This search goes through 11 crystals that contain selenium to find one with an effective hole mass of 0.494 mₑ within 0.020 mₑ. The calculations use GLLB-SC in GPAW 26.7.0, one crystal at a time. The geometries were taken from an earlier relaxation with PBE. The table below gives the band gap of the candidates, as obtained in earlier calculations.

| candidate | band gap (eV) |
|---|---|
| Pb8Te3Se4S (P3m1) | 1.8 |
| Mg3Cd3Te2SeS3 (P31m) | 2.1 |
| Ge2SeS (Pmm2) | 0.3 |
| MgGeSe2 (P3m1) | 0.9 |
| ZnCdPb6Se8 (P2/m) | 1.1 |
| MgZn2SeS2 (I-4m2) | 3.4 |
| Zn5PbSe6 (P3m1) | 1.8 |
| Pb2SeS (Fd-3m) | 1.1 |
| Zn3SeS2 (P3m1) | 2.6 |
| Cd2PbSe2S (P-3m1) | 0.7 |
| Cd4SeS3 (P3m1) | 1.7 |

For crystals that contain selenium, previous results indicate that the effective hole mass is mostly larger where the band gap is larger. This trend is used to choose candidates. The search begins with Zn3SeS2. Its calculated effective hole mass is 0.375 mₑ. That is below the target, so we choose MgZn2SeS2, whose band gap of 3.4 eV is larger. It gives 0.494 mₑ. It matches the target of 0.494 mₑ within the tolerance, and the search stops after two runs.